Our question concerns TiNbSi2 (Immm): for which strain along [010] under uniaxial stress is its density equal to 5.516 g/cm³, within a tolerance of 0.005 g/cm³? We answer it by calculation, using UPET with PET-MAD-S 1.6. The calculations can be carried out only at the following settings: -3.6, -2.4, -1.2 and 0 %.

To begin with, we try 0 %, and the result is 5.412 g/cm³. The value so far is too low. We know that stretching a crystal usually lowers its density, so the next setting to try is -1.2 %. It gives 5.454 g/cm³. The last step went in the right direction but not far enough, so we go further, to -2.4 %. This gives 5.487 g/cm³. If we draw a straight line through the last two runs, it meets the target at roughly -3.5 %. We therefore take the nearest available setting, -3.6 %, and obtain 5.517 g/cm³. This lies within the tolerance, and we stop the search at this point.